The aim is to find, among 12 films with (010) faces, one with an ionisation energy of 5.13 eV, within a tolerance of 0.07 eV. The calculations use PBE in Quantum ESPRESSO 7.5 and are done one candidate at a time.

Earlier calculations give the band gap for every candidate, as shown in the following table.

```
candidate,crystal structure,film,band gap (eV)
AlGaSbAs(010),Cm,6.3 Å,0.656
ZnHg2Te3(010),Imm2,6.9 Å,0.933
Si3Ge(010),Imm2,"6.4 Å, H-capped",0.903
LiLa2RuO6(010),P2_1/c,8.7 Å,0.487
ZnGeN2(010),Pna2_1,13.0 Å,1.533
Al3GaAs3P(010),Cm,8.0 Å,1.184
Ca2ClF3(010),–,"8 Å, Cl at the surface",3.454
LaYO3(010),P2_1/m,7.6 Å,2.903
YSc2AlN4(010),C2/m,4.8 Å,0.540
AlGa2As3(010),Imm2,18.3 Å,0.956
Si7Ge(010),Cmm2,"4.7 Å, H-capped",1.070
AlGaInP3(010),Imm2,8.0 Å,1.285
```

We rely on a trend seen in earlier results for films with (010) faces. Those with a larger band gap mostly have a higher ionisation energy. The first candidate is AlGaInP3(010), whose ionisation energy comes out at 5.38 eV. The value is too high, which points to a smaller band gap. The next choice, Si7Ge(010) at 1.070 eV, yields 5.07 eV. This crystal is the one the search was for. It took two runs to find it.